Films that contain lithium screened for density of states near the Fermi level

This section searches 10 films that contain lithium for a density of states near the Fermi level of 0.21 states/eV per atom, within 0.03 states/eV per atom. Calculations are done individually with the unnamed plane-wave code, using r2SCAN. Values of mean nearest-neighbour distance for each candidate, from earlier calculations, are listed below.

| candidate | crystal structure | film | mean nearest-neighbour distance (Å) |
|---|---|---|---|
| LiNi2Sn(110) | Heusler | 8.5 Å | 2.499 |
| LiTiO2(100) | I4_1/amd | 10.2 Å | 1.983 |
| Li2Mg4CoAu(11-20) | R-3m | 11.3 Å | 2.675 |
| LiAl3(111) | Cu3Au type | 20.9 Å | 2.803 |
| Li5Sc2(110) | – | 11 Å, Sc at the surface | 3.042 |
| LiHf2Cd(110) | – | 9 Å, Li at the surface | 2.922 |
| Li7Sn2(100) | Cmmm | 9.7 Å | 2.710 |
| LiNb2O5(010) | Pmmn | 12.1 Å | 1.892 |
| Li5Mg2(110) | – | 11 Å, Mg at the surface | 3.053 |
| Li2PtSb(110) | F-43m | 4.5 Å | 2.588 |

The selection uses a trend from earlier results for films that contain lithium: where the mean nearest-neighbour distance is larger, the density of states near the Fermi level is mostly higher.

First run: LiNi2Sn(110), with a density of states near the Fermi level of 0.52 states/eV per atom. Since the value is above the target, LiTiO2(100) is chosen next for its smaller mean nearest-neighbour distance of 1.983 Å. It yields 0.35 states/eV per atom. Above target. Next is LiNb2O5(010), with a smaller mean nearest-neighbour distance (1.892 Å). Result: 0.23 states/eV per atom. With this result the target of 0.21 states/eV per atom is met. This is the crystal sought.